**Choosing the pressure at which Y2MgO4 (I4/mmm) attains a required volume per atom**

At which pressure does the volume per atom of Y2MgO4 (I4/mmm) reach 11.41 Å³, to within 0.03 Å³? Calculations with r2SCAN in VASP 6.6.1 are used to find out. The choice of settings is limited to 0, 2, 4 and 8 GPa, and no further values can be calculated.

The search starts at 2 GPa. The result there is 11.76 Å³. As things stand the result is too high. We know that pressure lowers the volume per atom, and this points towards 4 GPa. That setting gives 11.63 Å³. The last two points, joined by a straight line, reach the target at about 7.4 GPa. The closest available setting, 8 GPa, gives 11.39 Å³. This is within the tolerance of the target, and the search is complete.

All of the runs set out above are collected in the following table, in the order in which they were made.

```
pressure (GPa)  volume per atom (Å³)
2                              11.76
4                              11.63
8                              11.39
```